Search over share of P replaced by N for the wanted lattice parameter a of Ga4AsP3 (Amm2)

The question for Ga4AsP3 (Amm2) is at which share of P replaced by N its lattice parameter a reaches 3.766 Å, within 0.030 Å. We are answering it with MACE-MPA-0 calculations in MACE. Only 0, 33.3, 66.7, 83.3 and 100 % are open to us as settings for the runs.

The first run, at 0 %, gives 3.932 Å.

A value that is too high from the very end of the range narrows things down to one side. Our next run therefore used 66.7 %, and it returned 3.514 Å.

A straight line through the last two runs reaches the target at about 26 %. The nearest setting we can use is 33.3 %, which gives 3.766 Å.

With that inside the tolerance, we can stop. The search used three runs altogether.